Which strain along [001] under uniaxial stress gives KLaSn2O6 (P4/mmm) a mean nearest-neighbour distance of 2.1924 Å? The tolerance is 0.0010 Å. Runs with PBEsol in Quantum ESPRESSO settle this. Each run must use one of the settings -2, -1, 0, +1 and +2 %.

Run one is at 0 %. It gives 2.1868 Å. It is known that stretching a crystal usually moves its atoms apart. The value reached so far is too low. The next run therefore uses +2 %. Its result is 2.1976 Å. A straight line through the last two runs reaches the target at about +1.0 %. The nearest available setting is +1 %. It gives 2.1928 Å. This is close enough to the target. No further runs are needed.